Searching crystals of three elements for a target maximum zone-centre phonon frequency without LO shift

This search looks among 11 crystals of three elements for one whose maximum zone-centre phonon frequency without LO shift equals 737.41 cm⁻¹, within 20.00 cm⁻¹. Candidates are calculated one after the other with SevenNet-l3i5 in SevenNet 0.13.0.

The following table gives the bulk modulus of the candidates, as obtained in earlier calculations.

| candidate | structure | bulk modulus (GPa) |
|---|---|---|
| MgZnPt | Imma | 120.61 |
| GeTeO4 | Cmmm | 178.92 |
| Al2Cu2Rh | R3m | 147.92 |
| TiCo4Mo | P-6m2 | 207.87 |
| Al4As3P | Pmm2 | 71.99 |
| Cd3SnS4 | Cmmm | 66.14 |
| Cd3Ni3Au2 | Pmmm | 125.20 |
| Ta2NbC3 | P3 | 247.90 |
| Cs2Pb3Bi | R-3m | 24.41 |
| Sn2SN2 | Immm | 99.32 |
| Lu3GaO6 | R3 | 156.24 |

Previous results for crystals of three elements point to a common trend, in which candidates with a higher bulk modulus mostly have a higher maximum zone-centre phonon frequency without LO shift. This trend is used to pick the next candidate.

The first candidate is Al4As3P, with a calculated maximum zone-centre phonon frequency without LO shift of 406.78 cm⁻¹.

Since the value is too low, a candidate with a higher bulk modulus is chosen next. This is GeTeO4, whose bulk modulus is 178.92 GPa, and its result is 621.87 cm⁻¹.

By a straight line through the two latest results, the target lies near a bulk modulus of 236.36 GPa. So next is Ta2NbC3, at 247.90 GPa: 743.65 cm⁻¹.

With this result inside the tolerance, the crystal is identified, and the workflow stops after three runs.